The aim here is to find the biaxial strain in the (111) plane at which AlP (zinc blende) attains a minimum direct gap of 3.91 eV, to within 0.04 eV. The minimum direct gap is computed with G0W0@PBE in ABINIT 10.8.3. Structural relaxation had been carried out beforehand with PBEsol, and these structures were used without change. No settings other than 0, +1, +2 and +3 % were considered in the runs.

The search opens with a run at 0 %, which gives 4.12 eV.

Starting from an end setting, the search obtained a value above the target, so only settings on the opposite side remain under consideration. Of these, +2 % is taken next and gives 3.64 eV.

From a linear estimate based on the last two runs, the target should lie near +0.9 %. A run at the nearest available setting, +1 %, gives 3.89 eV.

That result is close enough to the target, so no further runs are needed. In total the search took three runs.